The task is to find, among 13 crystals that contain zinc, a crystal whose transverse speed of sound is 2.542 km/s to within 0.040 km/s. Each candidate is calculated separately using LAMMPS with Stillinger-Weber.

The table below gives the mean nearest-neighbour distance of each candidate, as known from earlier calculations.

\begin{tabular}{lr}
\hline
candidate & mean nearest-neighbour distance (Å) \\
\hline
ZnCd7Te4Se2S2 (Pm) & 2.60 \\
Zn3Te2S (Cm) & 2.47 \\
Zn4SeS3 (P3m1) & 2.36 \\
Zn2HgS3 (P3m1) & 2.38 \\
ZnCd2HgS4 (P3m1) & 2.45 \\
ZnCd2HgSe3S (Pm) & 2.50 \\
Zn6Cd2SeS7 (P3m1) & 2.37 \\
Zn2CdHgS4 (P3m1) & 2.39 \\
ZnHgSe2 (Cm) & 2.50 \\
Zn3HgSe4 (P-4m2) & 2.48 \\
ZnHg4Te4Se (I-4) & 2.65 \\
Zn5CdSe3S3 (Cm) & 2.39 \\
Zn2Cd3HgSe6 (Cm) & 2.52 \\
\hline
\end{tabular}

For crystals that contain zinc, the transverse speed of sound is mostly lower where the mean nearest-neighbour distance is larger, according to earlier results. This guided my choice.

1. Starting with Zn2HgS3, I get 2.212 km/s for the transverse speed of sound.
2. The value is too low. So the next pick is Zn4SeS3, whose mean nearest-neighbour distance is smaller, at 2.36 Å. It gives 2.543 km/s.

This crystal is the one that matches the target of 2.542 km/s, so the search is complete.